## Setting the pressure so that Ni6Cu2PdSn3 (P-3m1) has the required lattice parameter a

Which pressure gives Ni6Cu2PdSn3 (P-3m1) a lattice parameter a of 4.173 Å, within 0.002 Å? Runs with PBEsol in the unnamed code settle this. The runs are restricted to 0, 1.5, 3, 4.5 and 6 GPa, and no other settings are available.

A first calculation at 0 GPa yields 4.191 Å. The value so far is too high. Since pressure usually shortens the lattice parameters, the next setting to try is 3 GPa, which gives 4.169 Å. With the target between the values at 0 GPa and 3 GPa, we take 1.5 GPa and find 4.180 Å. So no available setting reaches 4.173 Å within the tolerance: 1.5 GPa and 3 GPa are neighbours whose results lie on either side of it. We settle on 3 GPa, the closer of the two, with 4.169 Å. By linear interpolation the target corresponds to about 2.5 GPa.